This example searches among 9 crystals that contain titanium. The goal is a formation energy of -1.439 eV/atom, within 0.100 eV/atom. Each run calculates one candidate with PBE in ABINIT. Earlier calculations give the mean nearest-neighbour distance of each candidate. They are listed below.

| candidate | structure | mean nearest-neighbour distance (Å) |
|---|---|---|
| Sr2ZrTiO6 | P4mm | 2.11 |
| ZrTi3C4 | Pm-3m | 2.22 |
| TiTaNbAl9 | Fmm2 | 2.71 |
| Li2TiMoO6 | R3 | 1.87 |
| Ti4ZnSnC2 | P-6m2 | 2.33 |
| BaTiO3 | Amm2 | 2.06 |
| TiS | WC type | 2.48 |
| TiRu | CsCl type | 2.67 |
| BaTiO3 | R3m | 2.05 |

What do earlier results tell us? For crystals that contain titanium, the formation energy is mostly higher when the mean nearest-neighbour distance is larger. We pick candidates with this in mind.

Start with BaTiO3 (R3m). Its formation energy is -3.100 eV/atom.

This is too low. So we pick a crystal with a larger mean nearest-neighbour distance: TiS, with 2.48 Å. It gives -1.494 eV/atom.

This is the crystal sought. We found it after two runs.